### Screening crystals of four elements for a specified Young's modulus

Which of 9 crystals of four elements has a Young's modulus of 67 GPa, within 1 GPa? The Young's modulus is calculated with Stillinger-Weber in LAMMPS 22 Jul 2025, one candidate at a time.

The volume per atom of each candidate, known from earlier calculations, is listed below.

| candidate | structure | volume per atom (Å³) |
|---|---|---|
| Zn6TeSeS4 | P3m1 | 22.0 |
| Cd2HgTe2Se | Imm2 | 31.8 |
| Zn3CdTe2Se2 | P-4m2 | 26.7 |
| ZnCd3Te3S | R3m | 30.0 |
| ZnHg8Te6S3 | P31m | 29.9 |
| Cd3Hg2Se3S2 | R3m | 26.6 |
| ZnCdHg2S4 | P-42m | 23.7 |
| ZnCd3Te2Se2 | Cmm2 | 29.3 |
| Zn7HgTe2Se6 | Amm2 | 24.9 |

Among crystals of four elements, those with a larger volume per atom have mostly had a lower Young's modulus in earlier results, and the search uses this.

Starting with ZnCd3Te3S gives a Young's modulus of 60 GPa. The result lies below the target, so ZnCd3Te2Se2 is tried next, as its volume per atom is smaller (29.3 Å³). It gives 65 GPa. The value lies below the target, so Zn3CdTe2Se2 is chosen for its smaller volume per atom, 26.7 Å³. It yields 67 GPa. That is close enough to the target, and this crystal is the one looked for.